**Searching crystals of space group Pm-3m that contain selenium for a chosen elastic constant C11**

The target is an elastic constant C11 of 70 GPa, with a tolerance of 1 GPa. There are 8 crystals of space group Pm-3m that contain selenium to choose from. We calculate them one at a time, with SevenNet-0 in SevenNet.

We already know the formation energy for every candidate from earlier calculations. Here they are.

| candidate | formation energy (eV/atom) |
|---|---|
| Ge4Te3Se | -0.122 |
| MgZn3Se4 | -0.609 |
| Mg3ZnSe4 | -1.014 |
| Ca3ZnSe4 | -1.567 |
| Ca4Te3Se | -1.726 |
| Sr4Te3Se | -1.816 |
| Ca3SnSe | -0.926 |
| Zn4Te3Se | -0.244 |

Earlier work on crystals of space group Pm-3m that contain selenium gives us a hint. If the formation energy is higher, the elastic constant C11 is mostly higher as well. We follow this hint when choosing. Our first choice is Mg3ZnSe4. For it we obtain 105 GPa. This result is too high. So we pick a crystal with a lower formation energy. We choose Sr4Te3Se, whose formation energy is -1.816 eV/atom. It gives 70 GPa. Here we have found the crystal we were looking for. No more candidates need checking.